The linear thermal expansion coefficient at 300 K of crystals of space group P-3m1: a targeted screening

Which of 10 crystals of space group P-3m1 has a linear thermal expansion coefficient at 300 K of 52 ×10⁻⁶/K, within 2 ×10⁻⁶/K? We calculate the linear thermal expansion coefficient at 300 K one candidate at a time with PBEsol in VASP 6.6.1.

The table below gives the bulk modulus of each candidate, taken from earlier calculations.

```
candidate	bulk modulus (GPa)
Al3Co2Rh	199.0
Y3Ag2Ir	96.2
Cs2RbCl3	19.1
Hf2TiN3	285.0
MgPb2Se3	57.2
Cs3BrCl2	17.5
AlIn2As3	76.0
Zn2BeCu3	143.0
SrZn2As2	61.0
CuPdSb2	105.0
```

Earlier results for crystals of space group P-3m1 show that those with a higher bulk modulus mostly have a smaller linear thermal expansion coefficient at 300 K, and this guided the choice of candidates.

For the first candidate, Zn2BeCu3, the calculation gives 17 ×10⁻⁶/K. The result is below the target, so Cs3BrCl2, with a lower bulk modulus of 17.5 GPa, is calculated next and gives 51 ×10⁻⁶/K. Its value matches the target of 52 ×10⁻⁶/K within the tolerance, so this crystal is the one the search was looking for.